Selecting crystals that contain aluminium by formation energy

The target is a formation energy of -1.02 eV/atom, within 0.05 eV/atom, among 11 crystals that contain aluminium. Each candidate is calculated in turn with PET-OMat-S, using UPET 0.3.1.

From earlier calculations, the mean nearest-neighbour distance of every candidate is already known:

| candidate | mean nearest-neighbour distance (Å) |
|---|---|
| TiNbAlMo (F-43m) | 2.780 |
| TiNbAl5Mo (P4/mmm) | 2.750 |
| Al7Cu3Ir2Ru2 (P4mm) | 2.567 |
| Y2Al3Ga3N8 (Pm) | 1.964 |
| Al3CoNi (R3m) | 2.515 |
| YSc2AlN4 (Cm) | 2.154 |
| Al5GaN6 (P31m) | 1.906 |
| YAl2Ge2 (P-3m1) | 2.648 |
| Ti2AlGa (Cmmm) | 2.810 |
| Al7Te10 (R32) | 2.629 |
| Zr4Hf8AlGa3 (Fmm2) | 3.019 |

Within crystals that contain aluminium, earlier results link a larger mean nearest-neighbour distance to a higher formation energy in most cases, which guides the choice of candidates.

Al3CoNi comes first. Its formation energy is -0.07 eV/atom.

Too high a value calls for a smaller mean nearest-neighbour distance. The candidate Al5GaN6, with 1.906 Å, is calculated next and gives -1.31 eV/atom.

A straight line through the last two results puts the target at a mean nearest-neighbour distance of about 2.048 Å. Of the remaining candidates, Y2Al3Ga3N8 comes nearest (1.964 Å) and gives -0.99 eV/atom.

The search ends here, since this crystal meets the target of -1.02 eV/atom.